The question is which of 11 crystals that contain zinc has a volume per atom of 24.3 Å³, within 0.7 Å³. It is answered by calculating the volume per atom of the candidates one by one, with LDA in SIESTA 5.4.2.

The following table lists the mean atomic mass of each candidate, which is already known.

| candidate | structure | mean atomic mass (u) |
|---|---|---|
| ZnSnAs2 | I-42d | 83 |
| MgZn3Se2S2 | Amm2 | 55 |
| ZnBi2Te4 | R-3m | 142 |
| Zn2Cd4SeS5 | P3m1 | 68 |
| ZnSnO3 | C2/m | 46 |
| Zn2BiBr | R3m | 105 |
| Mg3Zn3Se5S | Cm | 58 |
| Zn3P2 | Pn-3m | 52 |
| MgZnSi2O6 | R3 | 24 |
| ZnCdHgTe3 | P3m1 | 127 |
| Zn2CdS3 | P3m1 | 57 |

Earlier results for crystals that contain zinc show that those with a higher mean atomic mass mostly have a larger volume per atom. This is used to guide the choice of the next candidate.

First, Zn3P2 is calculated, and a value of 17.1 Å³ is found. The value is too low. The next candidate is therefore ZnSnAs2, whose mean atomic mass of 83 u is higher, and 24.6 Å³ is found for it. The crystal that was sought has thus been found.